The search covered 11 crystals of three elements, and the aim was a minimum direct gap of 2.125 eV, within 0.100 eV. The minimum direct gap was obtained for each candidate in turn with AM05 in SIESTA 5.4.2. Before these calculations, the structures had been relaxed with a different method, HSE06.

The mean atomic mass of each candidate was already known and is listed in the following table.

| candidate | structure | mean atomic mass (u) |
|---|---|---|
| MgSiO3 | R-3 | 20.08 |
| CaMoO4 | I4_1/a | 33.34 |
| ScInS2 | P6_3/mmc | 55.97 |
| Au2MoO4 | spinel | 79.13 |
| K2MoO4 | spinel | 34.02 |
| Al2TeSe2 | P1 | 67.90 |
| InAlN2 | Pna2_1 | 42.45 |
| AlAgO2 | P6_3/mmc | 41.71 |
| AlCuO2 | R-3m | 30.63 |
| CuScO2 | R-3m | 35.12 |
| K2CO3 | P6_3/mcm | 23.03 |

Earlier results for crystals of three elements had shown that those with a higher mean atomic mass mostly had a smaller minimum direct gap, and this guided the choice. Starting with K2MoO4, the calculation gave 4.669 eV. Since the result was too high, the search moved to Al2TeSe2, a crystal with a higher mean atomic mass of 67.90 u. Its value was 2.191 eV. It was thus the crystal that had been looked for, with a result matching the target of 2.125 eV.